Biaxial strain in its plane as a control on the band gap of BiSbSe3 (single layer)

The aim is to find the biaxial strain in its plane at which BiSbSe3 (single layer) attains a band gap of 0.48 eV, to within 0.01 eV. Calculations with PBE in GPAW 26.7.0 provide the answer. We restrict the runs to 0, +1, +2 and +3 %, and no intermediate settings are computed.

At 0 %, the first calculation yields 0.58 eV. With the first run at the edge of the range and its value too high, every remaining candidate lies on one side. The search turns to +2 % and obtains 0.38 eV. A linear estimate places the target at about +1.0 %. Taking the nearest available setting, +1 %, we obtain 0.48 eV. With this result inside the tolerance, the search concludes.